Calculations with PBE in Quantum ESPRESSO are carried out at several settings of strain along [010] under uniaxial stress in order to determine where the effective hole mass of HfSiGe2O8 (Cmmm) reaches 1.804 mₑ, within 0.010 mₑ. The crystal structures used in these calculations had previously been relaxed with PBEsol. Calculations are available only at the following settings: 0, +1.2, +2.4 and +3.6 %.

An initial calculation at 0 % yields 1.744 mₑ.

With the first run placed at the limit of the range and its value below the target, the choice of direction is fixed. The workflow proceeds to +1.2 %, for which the result is 1.801 mₑ.

This is sufficiently close to 1.804 mₑ, and the search concludes at this point.